For TaNb4N5 (Amm2), find the share of N replaced by C that gives a density of states near the Fermi level of 0.78 states/eV per atom, within 0.03 states/eV per atom. Method PBE, program VASP. Settings other than 0, 40, 60, 80 and 100 % cannot be run.

The first setting, 0 %, gives 0.12 states/eV per atom.

Value too low at the extreme setting of the first run. That leaves settings on one side only. Next: 60 %, giving 0.58 states/eV per atom.

A straight line through the last two runs reaches the target near 86 %. The nearest available setting is 80 %, which gives 0.68 states/eV per atom.

A straight line through the last two results points to about 100 %. 100 % is the nearest setting and gives 0.77 states/eV per atom.

That meets the target of 0.78 states/eV per atom within tolerance after four runs. Search complete.